Selecting from crystals that contain magnesium for a required effective electron mass

The question here is which of 10 crystals that contain magnesium has an effective electron mass of 0.42 mₑ, within 0.01 mₑ. We calculate the effective electron mass for one candidate at a time, using r2SCAN in Quantum ESPRESSO. Before these calculations, the structures were relaxed with a different method, PBE. For each candidate, the minimum direct gap from earlier calculations is listed here.

```
candidate    structure  minimum direct gap (eV)
LaMg2TaO6         C2/m                     3.55
MgHfO3            P4mm                     2.97
MgSiO3             R3c                     5.79
MgZnCl4           Cmmm                     3.98
MgO          rock salt                     5.29
MgZnBr4           Cmmm                     2.75
MgZnF4            Cmmm                     5.84
MgZn2CdS4         P3m1                     2.03
BaLi2MgP2O8        P-3                     6.38
SrLi2MgP2O8        P-3                     6.36
```

Earlier results for crystals that contain magnesium show that those with a larger minimum direct gap mostly also have a larger effective electron mass. We used this to guide the choice of candidates.

Our first candidate, MgZnCl4, gives an effective electron mass of 0.40 mₑ. Since the value is too low, the next choice is MgSiO3, with a larger minimum direct gap of 5.79 eV. Its result is 0.42 mₑ. Since this crystal meets the target, we stop here.